Using PBE in the unnamed code, we searched for the shear strain between [11-20] and [0001] at which the mean nearest-neighbour distance of TaNb4C5 (R-3m) equalled 2.218 Å within 0.001 Å. Calculations were limited to the settings 0, +0.75, +1.5 and +2.25 %.

We began at 0 % and obtained 2.238 Å.
With the first run at the end of the available range and its result too high, every remaining candidate lay on one side. We took +1.5 % next and obtained 2.224 Å.
According to a straight line through the two latest points, the target lay near +2.14 %. A run at +2.25 %, as close to this as possible, gave 2.217 Å.
The result was close enough to 2.218 Å, within the tolerance, and the search stopped here.

The following table summarises the runs in the order in which they were done.

```
strain (%),mean nearest-neighbour distance (Å)
0,2.238
1.5,2.224
2.25,2.217
```